For Li4ZrTiSi2O10 (P4mm), the biaxial strain in the (001) plane is varied until the band gap comes to 3.821 eV within 0.020 eV. Method: LAK, program: VASP. No settings other than -2.4, -1.2, 0, +1.2 and +2.4 % can be run.

A first run at 0 % gives 3.715 eV. This is too low. The direction is not known from one run, so a second run is made at +2.4 %. It gives 3.490 eV. The last two runs, joined by a straight line, put the target near −1.1 %. At −1.2 %, the nearest available setting, 3.813 eV is obtained. This falls within the tolerance, so no further settings were tried.

All runs described above are listed below in the order in which they were carried out.

| strain (%) | band gap (eV) |
|---|---|
| 0 | 3.715 |
| 2.4 | 3.490 |
| −1.2 | 3.813 |